# Search among crystals of space group C2/m for a wanted formation energy

Among 12 crystals of space group C2/m, one with a formation energy of -2.17 eV/atom to within 0.10 eV/atom was sought. Candidates were calculated one at a time with PBEsol in VASP. Earlier calculations provide the mean nearest-neighbour distance of each candidate, as given in the table below.

| candidate | mean nearest-neighbour distance (Å) |
|---|---|
| BaGeP2O8 | 1.668 |
| Mn3Fe4Ni | 2.410 |
| Rh3Te4 | 2.630 |
| SiSn3Se8 | 2.554 |
| Hf2TiVO8 | 1.961 |
| HfTi3N4 | 2.098 |
| NbW2Mo | 2.739 |
| SiGe2SnO8 | 1.845 |
| Nb5Se2S2 | 2.526 |
| YSc4InN6 | 2.225 |
| MgZn3W4N8 | 2.128 |
| Ti3Cr2N5 | 2.047 |

Earlier results for crystals of space group C2/m show that those with a larger mean nearest-neighbour distance mostly have a higher formation energy. This trend guided the choice of candidates.

The search opens with Ti3Cr2N5, whose formation energy comes out at -1.40 eV/atom. The value lies above the target. The search therefore moves to BaGeP2O8, whose mean nearest-neighbour distance of 1.668 Å is smaller, and obtains -2.46 eV/atom. A linear estimate from the last two results places the target near a mean nearest-neighbour distance of 1.772 Å, so SiGe2SnO8, at 1.845 Å the closest among those left, is calculated next. It yields -1.99 eV/atom. Based on the results so far and the rule guiding the search, the sought crystal should have a mean nearest-neighbour distance between 1.668 Å and 1.845 Å. None of the untried candidates falls in this interval, so the search ended without a match after three runs. The closest result was that of SiGe2SnO8, at -1.99 eV/atom.